**Finding the pressure that gives LuNiSb (half-Heusler) a chosen maximum zone-centre phonon frequency without LO shift**

For LuNiSb (half-Heusler), I searched for the pressure that gives a maximum zone-centre phonon frequency without LO shift of 198.8 cm⁻¹ within 1.0 cm⁻¹, using calculations with PET-OMAD-S in UPET. My calculations are limited to the settings 0, 2, 4 and 8 GPa.

My first run, at 2 GPa, gave 190.5 cm⁻¹. The first result was too low. To see which direction would bring it up, I also calculated at 8 GPa and got 210.8 cm⁻¹. A straight line through the last two runs reaches the target at about 4.5 GPa. The nearest setting I could use was 4 GPa, and it gave 198.2 cm⁻¹. The result is within the tolerance, which ended the search after three runs.